Calculations with PET-OMAD-S in UPET are used to identify the biaxial strain in the (010) plane that brings the in-plane stress of LiAgS (Cmcm) to 0.761 GPa, within 0.090 GPa. For this purpose, computations are limited to the values -2, -1, +1 and +2 %.

At -2 %, the first run produces a value of -0.919 GPa. The result so far is too low. The relation that more stretching needs more tensile stress determines the side on which the search continues, and the calculation at +1 % yields 0.457 GPa. According to a linear estimate from the last two runs, the target lies at about +1.7 %. The calculation is carried out at +2 %, the nearest available setting, and produces 0.803 GPa. This value lies within the tolerance, and the search concludes.